The aim is to find, among 9 crystals that contain tungsten, a crystal with a formation energy of -0.367 eV/atom, to within 0.020 eV/atom. Each candidate is calculated in turn with LDA in GPAW 26.7.0.

The table below lists the mean nearest-neighbour distance of every candidate, taken from earlier calculations.

| candidate | mean nearest-neighbour distance (Å) |
|---|---|
| NbV2W3 (Cmmm) | 2.606 |
| Al3W (I4/mmm) | 2.675 |
| ZrV2W3 (Cmmm) | 2.589 |
| W6Si2Ge (P-62m) | 2.561 |
| WP2 (I4/mmm) | 2.581 |
| AgIrWMo (Pmm2) | 2.727 |
| TiTaW2Si4 (Pmm2) | 2.546 |
| WSi2 (P6_222) | 2.548 |
| Ta2W2Mo2As5P (Cm) | 2.508 |

Guide for the choice: in earlier results for crystals that contain tungsten, crystals with a larger mean nearest-neighbour distance have mostly had a higher formation energy. The search begins with TiTaW2Si4, with a formation energy of -0.286 eV/atom. The result is above the target. Next is Ta2W2Mo2As5P, whose mean nearest-neighbour distance is smaller at 2.508 Å. It gives -0.363 eV/atom. That puts it within the tolerance of the target, so this is the crystal sought, found after two runs.